The question is at which strain along [001] under uniaxial stress the mean nearest-neighbour distance of V2W3 (C2/m) reaches 2.6247 Å, within 0.0006 Å. Calculations with PET-MAD-S 1.6 in UPET are used to answer it. The accessible settings are limited to 0, +1.2, +2.4 and +3.6 %, and the answer is therefore confined to these values.

Starting at 0 %, the calculation yielded 2.6297 Å. Because the first run was made at the extreme setting and its result was too high, the search can proceed in one direction only. The run at +1.2 % followed and gave 2.6261 Å. The target was approached but not reached. The next run was therefore made further along, at +2.4 %, and it gave 2.6230 Å. The target of 2.6247 Å is bracketed by the results for +1.2 % and +2.4 %, which are neighbours among the available settings. Both miss the tolerance, so no setting is accepted. The result for +1.2 % is the closest, at 2.6261 Å. By linear interpolation the target would be reached at about +1.7 %.